## Picking one of the crystals that contain indium by its minimum direct gap

We have 11 crystals that contain indium. We want one with a minimum direct gap of 1.1 eV, give or take 0.1 eV. Each candidate is calculated separately with r2SCAN in VASP. The crystal structures were relaxed before these calculations. This was done with another method, PBE.

Before starting, look at the mean atomic mass. The table gives it for all candidates.

```
candidate           mean atomic mass (u)
BaSrIn4Bi4 (P-3m1)                152.01
AlGaInP3 (Imm2)                    50.74
ScGaInN3 (P-3m1)                   45.25
Al3InAs3P (R3m)                    56.44
ScIn2N3 (Cmc2_1)                   52.77
Lu2AlGaIn2N6 (Pm)                  63.36
Zn2Al2GaInO8 (Pm)                  35.52
AlInCu2O4 (C2/m)                   41.61
InP (zinc blende)                  72.90
YGa2InO6 (R3)                      43.92
InCu7O4 (C2/m)                     51.97
```

Here is a useful pattern from earlier results. Among crystals that contain indium, the minimum direct gap is mostly smaller when the mean atomic mass is higher. This guides the search.

Our first choice is BaSrIn4Bi4. For it we obtain 0.6 eV. The value lies below the target. The next candidate should have a lower mean atomic mass. InP has 72.90 u, and it gives 0.9 eV. This falls short of the target. Next we look for a lower mean atomic mass. We take Lu2AlGaIn2N6, whose mean atomic mass is 63.36 u. It yields 2.0 eV. After three runs, the search has not found the crystal it was looking for. The search rule and the results so far both point to a mean atomic mass between 63.36 u and 72.90 u. We checked the remaining candidates against this range. None of them falls inside it. For comparison, the closest result was 0.9 eV, for InP.